Of 12 crystals that contain hydrogen, one is sought whose density is 6.00 g/cm³, within 0.40 g/cm³. Runs use PBE in VASP 6.6.1, one candidate after another. The table lists the mean atomic mass of each candidate, which is already known.

\begin{tabular}{lrr}
\hline
candidate & structure & mean atomic mass (u) \\
\hline
Ba8H & F-43m & 122.18 \\
Pr3MgH2 & R-3m & 74.84 \\
HfH & rock salt & 89.75 \\
LaH & P6/mmm & 69.96 \\
Zr3H & Pm-3n & 68.67 \\
BaH4Br2O2 & C2/c & 37.02 \\
HfH3Cl & P-3m1 & 43.39 \\
TiIn2H6 & Fm-3m & 31.51 \\
Tl8H & P-6m2 & 181.78 \\
K2H & I4/mmm & 26.40 \\
Ta2H3 & P4/mmm & 72.98 \\
Li2H & P4/mmm & 4.96 \\
\hline
\end{tabular}

Among crystals that contain hydrogen, a higher mean atomic mass has mostly gone with a higher density in earlier results. The search uses this as a guide, within crystals that contain hydrogen. Starting with TiIn2H6, the result is 5.09 g/cm³. Too low. The next candidate should have a higher mean atomic mass, so HfH3Cl (43.39 u) is tried. It gives 6.39 g/cm³. This is the crystal that was looked for, so the search ends here.